A search over crystals of space group P6_3mc that contain selenium for a given mean nearest-neighbour distance

We search 9 crystals of space group P6_3mc that contain selenium for one whose mean nearest-neighbour distance equals 2.81 Å within 0.01 Å. Each candidate requires a calculation with r2SCAN+rVV10, carried out in VASP. The candidates and their known mean atomic mass are as follows.

<table>
<tr><th>candidate</th><th>mean atomic mass (u)</th></tr>
<tr><td>SnSe</td><td>98.84</td></tr>
<tr><td>WTeSe</td><td>130.14</td></tr>
<tr><td>GeSe</td><td>75.80</td></tr>
<tr><td>GeSeS</td><td>61.22</td></tr>
<tr><td>MoSeS</td><td>68.99</td></tr>
<tr><td>SnSeS</td><td>76.58</td></tr>
<tr><td>PbSe</td><td>143.09</td></tr>
<tr><td>TiSe2</td><td>68.60</td></tr>
<tr><td>Li2SeS</td><td>31.23</td></tr>
</table>

Since earlier results for crystals of space group P6_3mc that contain selenium show that a higher mean atomic mass mostly comes with a larger mean nearest-neighbour distance, the candidates are chosen with this in mind.

For SnSe, taken first, the result is 2.73 Å. Too low. We move to a higher mean atomic mass and take WTeSe, whose mean atomic mass is 130.14 u. The result is 2.61 Å. Against expectation, the result for WTeSe is further from the target than before. Other factors besides the mean atomic mass must play a role. We continue. Since the value lies below the target, PbSe follows, with its higher mean atomic mass of 143.09 u. It yields 2.80 Å. With this value the target of 2.81 Å is met within the tolerance, and this crystal is taken as the one sought.